# CdTe (wurtzite): adjusting biaxial strain in the (10-10) plane to obtain a required mean nearest-neighbour distance

At which biaxial strain in the (10-10) plane does the mean nearest-neighbour distance of CdTe (wurtzite) reach 2.8175 Å, within 0.0004 Å? This is determined here through Stillinger-Weber calculations in LAMMPS. Calculations are available only at the following settings: 0, +1, +2 and +3 %.

The first run, at +3 %, gives 2.8256 Å. At this stage the result is too high. It is known that stretching a crystal usually moves its atoms apart. The search therefore moves to +1 %, where the value is 2.8198 Å. A linear estimate from the last two results places the target near +0.2 %. At 0 %, the closest setting available, the value is 2.8173 Å. The value is sufficiently close to the target of 2.8175 Å, and the search is complete after three runs.